Problem: at which share of As replaced by Sb does the maximum zone-centre vibration frequency of AlInAsP (Pmm2) reach 412 cm⁻¹, to within 1 cm⁻¹? We answer this with r2SCAN calculations in the unnamed code. Keep in mind that calculations are available only at 0, 33.3, 66.7 and 100 %, so the answer has to be one of these settings.

The first run, at 66.7 %, gives 404 cm⁻¹. Too low. To learn which direction helps, we make a second run at 33.3 % and obtain 412 cm⁻¹. This meets the target of 412 cm⁻¹ within the tolerance, so no further runs are needed.